## Search among crystals that contain scandium for a target effective hole mass

Task: find which of 11 crystals that contain scandium had an effective hole mass of 0.532 mₑ, within 0.070 mₑ. The effective hole mass was calculated with PBE in VASP, one candidate at a time. The table below records the band gap of the candidates, taken from earlier calculations.

| candidate | structure | band gap (eV) |
|---|---|---|
| Sc8AlInN10 | R-3m | 0.31 |
| LuScIn2O6 | P-3m1 | 1.93 |
| Sc2GaInS6 | P-3m1 | 0.40 |
| ScAl2Ga3N6 | P3m1 | 2.43 |
| Sc2ZrPbO6 | R32 | 2.47 |
| ScAlBi2O6 | P-6m2 | 1.29 |
| Sc2AlN3 | C2/c | 0.56 |
| Sc2TaNbO8 | Pmma | 2.18 |
| ScAlIn2N4 | P2/c | 1.71 |
| Sc3Al4GaN8 | R-3m | 1.33 |
| ScNbGe2O6 | Amm2 | 2.95 |

For crystals that contain scandium, earlier results showed band gap and effective hole mass rising together: where the band gap was larger, the effective hole mass was mostly larger as well. The candidates were chosen accordingly.

1. A first calculation on Sc2ZrPbO6 gave an effective hole mass of 3.409 mₑ.
2. The last result was above the target. Next was Sc8AlInN10, chosen for its smaller band gap of 0.31 eV, and it gave 0.577 mₑ.

The value fell within the tolerance, so the search ended with this crystal.